Calculations with r2SCAN+D3(BJ) in the unnamed plane-wave code were used to find the share of Se replaced by S at which GaSe (R3m) attains a volume per atom of 23.00 Å³, within 0.20 Å³. Results can be obtained at 0, 25, 50, 75 and 100 %, and at no other settings.

Initially, a value of 22.28 Å³ was obtained at 75 %. As the value was too low and the direction of change was not yet known, a second run was made at 100 %. It gave 21.51 Å³. By a linear estimate, the target is reached at about 52 %. The run at the nearest setting, 50 %, yielded 23.05 Å³. The value agrees with the target of 23.00 Å³ within the tolerance, and the search was therefore stopped after three runs.

The runs described above are listed in the following table in the order in which they were performed.

```json
[
  {"share replaced (%)": 75, "volume per atom (Å³)": 22.28},
  {"share replaced (%)": 100, "volume per atom (Å³)": 21.51},
  {"share replaced (%)": 50, "volume per atom (Å³)": 23.05}
]
```